Calculations with PBEsol in SIESTA 5.4.2 were used to determine the pressure at which the minimum direct gap of MgZnO2 (C2/m) reaches 2.65 eV, within 0.02 eV. The geometries were taken from an earlier relaxation with r2SCAN. No settings other than 0, 2.5, 5, 7.5 and 10 GPa were considered in the calculations.

At 0 GPa, the first run yields 2.48 eV. A value that was too low was obtained in the first run, which used one of the two extreme settings. The remaining candidates all lay on one side, and 2.5 GPa was taken next. The result was 2.56 eV. The target is estimated at about 5.3 GPa by a straight line through the two latest runs. The nearest setting that can be used is 5 GPa, and it gives 2.64 eV. This value lies within the tolerance, so the search was concluded after three runs.

The following table lists every run described above, in the order of execution.

\begin{tabular}{lr}
\hline
pressure (GPa) & minimum direct gap (eV) \\
\hline
0 & 2.48 \\
2.5 & 2.56 \\
5 & 2.64 \\
\hline
\end{tabular}